Search over biaxial strain in the (001) plane for a chosen Fermi velocity of Au (fcc)

The Fermi velocity of Au (fcc) depends on the biaxial strain in the (001) plane, and PBEsol runs in GPAW are used to find where it reaches 13.41 ×10⁵ m/s, within 0.01 ×10⁵ m/s. Calculations can be performed at -2.25, -1.5, -0.75 and 0 % only.

Starting at 0 %, the run returns 13.36 ×10⁵ m/s. Only settings on one side of the first run remain, since that run sat at the end of the range and fell below the target. Running -0.75 % gives 13.38 ×10⁵ m/s.

The result moved toward the target but fell short, so the next run is at -1.5 %, further on. It gives 13.41 ×10⁵ m/s. This value is close enough to the target, and the search stops here.